To find the pressure that brings the density of AlCuRuW (Pmmm) to 11.271 g/cm³ within 0.020 g/cm³, runs with MACE-MPA-0 in MACE are made at several settings. Runs could be performed at 0, 2.5, 5 and 7.5 GPa and at no other settings.

Starting at 2.5 GPa, the value obtained is 11.041 g/cm³. The value so far was too low. Since pressure raises the density, the next run moved to 7.5 GPa, which gave 11.261 g/cm³. Since this is within the tolerance of the target value, the search was complete after two runs.